The aim was a volume per atom of 17.86 Å³ for CuAg2Sn (Pm), within 0.01 Å³, by adjusting the strain along [010] under uniaxial stress. All runs were PBE calculations in VASP. We can run at -1.6, -0.8, 0, +0.8 and +1.6 %, but not at anything in between or beyond those.

Starting at 0 %, I obtained 17.92 Å³.

Because stretching a crystal usually gives it more volume, a value that is too high tells you which side of the range to search. I therefore went to -1.6 % and got 17.86 Å³. That falls within the tolerance, so no further runs were needed.